The aim is a strain normal to the plane of -1.02 % for Nb2SeS3 (P3m1), within 0.09 %, by changing the biaxial strain in the (0001) plane. Each setting was calculated with PBE+D3(BJ), using VASP. One thing to be aware of is that the setting cannot be varied freely. Runs are possible at -2, -1, +1 and +2 % and at no other values.

The first run, at -2 %, gives 0.79 %.

The current result is too high, and a crystal that is stretched in a plane usually gets thinner across it. Putting those two together, the next setting to try was -1 %. It gave 0.46 %.

Moving in the same direction was correct but did not go far enough. At +1 %, further along, the value is -0.54 %.

From the last two runs, a linear estimate gives about +2.0 %. Taking the nearest available setting, +2 %, the result is -1.07 %.

Since this is within the tolerance, the search is finished, with four runs in total.